The task is to find the biaxial strain in the (0001) plane at which Sn2SeS3 (P3m1) has a mean nearest-neighbour distance of 2.6286 Å, within 0.0020 Å. Calculations with rev-vdW-DF2, run in VASP 6.6.1, provide the answer. The available runs cover -0.75, 0, +0.75 and +1.5 % and nothing in between.

Starting from 0 %, the calculation gives 2.6238 Å. So far the result is too low, and stretching a crystal usually moves its atoms apart. That points the search toward +0.75 %, where the value becomes 2.6314 Å. The result for 0 % and the result for +0.75 % lie on either side of 2.6286 Å, and these two settings are neighbours, so nothing in between is available. Neither value is within the tolerance. The closest is 2.6314 Å, obtained with +0.75 %, and a straight line between the two results reaches the target at about +0.47 %.